# Finding a crystal with a chosen band gap among crystals that contain indium

I searched 12 crystals that contain indium for a band gap of 1.683 eV, allowing 0.100 eV either way, calculating one candidate at a time with HSE06@PBE in GPAW. The geometries were relaxed with PBEsol in a separate step before I ran these calculations. The table below gives the known mean atomic mass of every candidate.

```
candidate	structure	mean atomic mass (u)
YInO3	P3m1	50.34
Al4GaIn3O12	R3	35.70
Al3InN4	Cm	31.47
YInN2	P2_1/m	57.94
YGaIn4N6	P-3m1	58.50
NaInS2	I-42d	50.48
AlIn5P6	Cm	65.58
Al4GaInN6	P1	31.38
In2BrCl	R-3m	86.25
AlGa2InAsP3	Ima2	56.14
Al2InF9	P4/mmm	28.31
Ba2In2O5	Pmm2	64.92
```

I chose candidates using a trend from earlier results for crystals that contain indium. Within this group, a higher mean atomic mass is mostly accompanied by a smaller band gap. I calculated YInO3 first. The result was 3.508 eV. Since the result was too high, the next candidate needed a higher mean atomic mass. I chose AlIn5P6, with 65.58 u, and got 1.718 eV. That matches the target of 1.683 eV within the tolerance, which makes this crystal the one sought. The search took two runs.